Using Elk with PBE, we search for the pressure that brings the Drude plasma energy of Ir (fcc) to 10.858 eV within 0.010 eV. All structures had been relaxed with PBEsol prior to these calculations. Only the settings 0, 2.5, 5 and 7.5 GPa are admissible for the calculations.

We start at 0 GPa and obtain 10.728 eV. The opening run at the edge of the range produced a value that is too low. With one side excluded, the search continues at 5 GPa, which yields 10.859 eV.

This value falls inside the tolerance, which concludes the search. Linear interpolation places exactly 10.858 eV at roughly 4.96 GPa.